The question is at which share of Hf replaced by Sc the volume per atom of HfN (rock salt) reaches 11.24 Å³, within 0.01 Å³. Calculations with PBEsol in VASP answer it. Only the settings 0, 33.3, 66.7 and 100 % are available for runs.

A first run at 66.7 % gives 11.19 Å³. The value falls short of the target. One result does not fix the direction. A second run at 100 % yields 11.18 Å³. Turning around, the next run is at 33.3 %. The result is 11.24 Å³. The target of 11.24 Å³ is met within the tolerance. The search stops here.